The formation energy of 10 crystals that contain tantalum is calculated one by one with PBE in the unnamed code until one comes to -0.698 eV/atom within 0.100 eV/atom. Earlier calculations provide the mean nearest-neighbour distance for all candidates, as shown here.

| candidate | mean nearest-neighbour distance (Å) |
|---|---|
| TaNb5N6 (P-62m) | 2.23 |
| TaNbP2 (Pc) | 2.54 |
| LiYTa (P6_3/mmc) | 2.73 |
| Li2TaAsO6 (R3) | 1.90 |
| TaAlO4 (P1) | 1.83 |
| TaCo8NiMo2 (Pmm2) | 2.52 |
| TaNbC2 (Fd-3m) | 2.23 |
| TaWO4 (P-42_1m) | 2.01 |
| TaVSnC (Pmm2) | 2.19 |
| Ta2V2CN3 (Fmm2) | 2.14 |

Among crystals that contain tantalum, a larger mean nearest-neighbour distance has mostly gone with a higher formation energy in earlier results. The choice of the next candidate relies on this, within crystals that contain tantalum only. The first candidate is TaCo8NiMo2, with a formation energy of -0.095 eV/atom. The result exceeds the target. Next is TaNbC2, whose mean nearest-neighbour distance is smaller at 2.23 Å, and it gives -0.640 eV/atom. With this result the crystal meets the target of -0.698 eV/atom, after two runs in all.